Search among crystals that contain scandium for a given formation energy

Which of 10 crystals that contain scandium has a formation energy of −1.1737 eV/atom, within 0.0600 eV/atom? We calculate the formation energy for one candidate at a time with PET-OMAD-S in UPET 0.3.1. Each candidate's mean atomic mass is already known. It is listed below.

<table>
<tr><th>candidate</th><th>mean atomic mass (u)</th></tr>
<tr><td>Y2Sc2GaN5 (I4/mmm)</td><td>41</td></tr>
<tr><td>ScGeSbSe4 (I-4m2)</td><td>79</td></tr>
<tr><td>ScInAg2 (Heusler)</td><td>94</td></tr>
<tr><td>ScCu2 (I4/mmm)</td><td>57</td></tr>
<tr><td>Sc3Si6N11 (P4bm)</td><td>23</td></tr>
<tr><td>YSc4InN6 (Pm)</td><td>39</td></tr>
<tr><td>ScTaGe2Pb2 (C2)</td><td>131</td></tr>
<tr><td>YSc2AlN4 (P4/mmm)</td><td>33</td></tr>
<tr><td>ScAl2GaN4 (R-3m)</td><td>28</td></tr>
<tr><td>ScRh6C2S2 (Pm)</td><td>68</td></tr>
</table>

In earlier results for crystals that contain scandium, the mean atomic mass and the formation energy mostly rise together. A higher mean atomic mass points to a higher formation energy. This guides the search.

First we calculate ScCu2. The formation energy is −0.2534 eV/atom. Too high. We pick a candidate with a lower mean atomic mass, Sc3Si6N11 (23 u). The result is −1.3555 eV/atom. By a straight line through the last two points, the target lies at a mean atomic mass near 29 u. We pick ScAl2GaN4, with 28 u. It gives −1.2111 eV/atom. The search is complete. This is the crystal it was looking for.